## Screening of crystals that contain tin for a target band gap

I wanted to find out which of 10 crystals that contain tin had a band gap of 3.1 eV, within 0.1 eV. The candidates were calculated one at a time with PBEsol in VASP.

For each candidate, the formation energy was known from earlier calculations. The values were as follows.

```
candidate       structure  formation energy (eV/atom)
Ba2FeSnO6            Cmmm                      -2.133
Sr2MgSn2O7        P-42_1m                      -2.227
SiGeSn2O8              Pm                      -1.944
Sr3Hf2SnO9         P4/mmm                      -3.091
Li8Cd4Pd3Sn         Pm-3m                      -0.344
Ge5Sn7                 Cm                       0.070
GeSnO4               Pmmm                      -1.698
HfW2SnO10              Pm                      -2.251
YPdSn        half-Heusler                      -0.892
GeSnPbC              Pmm2                       0.814
```

Among crystals that contain tin, a higher formation energy had mostly come with a smaller band gap in earlier results, so this trend was followed when picking candidates.

For the first candidate, GeSnPbC, the band gap was 0.0 eV. Because the result was too low, the search turned to a lower formation energy. Sr2MgSn2O7, with a formation energy of -2.227 eV/atom, gave 2.3 eV. This was too low, so a crystal with a lower formation energy was chosen next: Sr3Hf2SnO9, whose formation energy was -3.091 eV/atom. It gave 3.0 eV. This was the crystal that was being looked for, so the search ended.